This section looks for one among 10 crystals that contain tungsten with a formation energy of −0.9282 eV/atom, within 0.0600 eV/atom. Candidates are calculated one at a time with PBEsol in VASP.

The table below lists the mean nearest-neighbour distance of each candidate. These values come from earlier calculations.

```
candidate,structure,mean nearest-neighbour distance (Å)
Ni2W3,Immm,2.5930
CoPtW8Si2,P422,2.5019
WO2,P4_2/mnm,1.9675
ZrHf2TiWN5,Imm2,2.1777
TaNbW,Amm2,2.7737
Ta2WN3,P-6,2.0666
TiWC2,R-3m,2.1531
Fe7Ni2W,Amm2,2.4338
CoCuW8Si2,P422,2.4919
W2MoS6O3,Cmmm,2.1135
```

Earlier work on crystals that contain tungsten gives a rule. A larger mean nearest-neighbour distance mostly means a higher formation energy. The search follows this rule. First, Ni2W3 is calculated. The result is 0.1386 eV/atom. This lies above the target. A crystal with a smaller mean nearest-neighbour distance is tried next: TiWC2, at 2.1531 Å. The result is −0.5146 eV/atom. The result is too high. The next candidate is WO2, with a smaller mean nearest-neighbour distance of 1.9675 Å. It gives −1.9703 eV/atom. A linear estimate from the last two results places the target near a mean nearest-neighbour distance of 2.1004 Å. The closest remaining candidate is W2MoS6O3 (2.1135 Å). It gives −0.7469 eV/atom. By a linear estimate, the target needs a mean nearest-neighbour distance of about 2.0919 Å. Among the remaining crystals, Ta2WN3 is closest (2.0666 Å). It gives −0.9355 eV/atom. The value is close enough to −0.9282 eV/atom. This crystal is therefore the answer.